### Screening crystals of space group F-43m by formation energy

Which of 13 crystals of space group F-43m has a formation energy of -2.990 eV/atom, to within 0.060 eV/atom? We calculate the formation energy one candidate at a time with PBEsol in GPAW. From earlier calculations, the candidates have the following mean nearest-neighbour distances.

\begin{tabular}{lr}
\hline
candidate & mean nearest-neighbour distance (Å) \\
\hline
TiAgRhRu & 2.67 \\
Ta4InTe4Se4 & 2.60 \\
Ta4GaTe4Se4 & 2.55 \\
Ta4AlTe4Se4 & 2.55 \\
FePd2Pt & 2.65 \\
TaReW2 & 2.74 \\
CaMgCo4S8 & 2.29 \\
AgAu2Bi & 2.96 \\
ZrNi4Sn & 2.55 \\
InAgAuPd & 2.81 \\
CsKInAgCl6 & 2.76 \\
LiAlPtSn & 2.75 \\
KLaHfNbO6 & 2.17 \\
\hline
\end{tabular}

The choice is guided by a trend seen in earlier results for crystals of space group F-43m: a larger mean nearest-neighbour distance mostly means a higher formation energy.

1. First we calculate AgAu2Bi and obtain 0.096 eV/atom.
2. We need a lower value, so we choose KLaHfNbO6 with its smaller mean nearest-neighbour distance of 2.17 Å. It gives -2.996 eV/atom.

This crystal is the one we were looking for.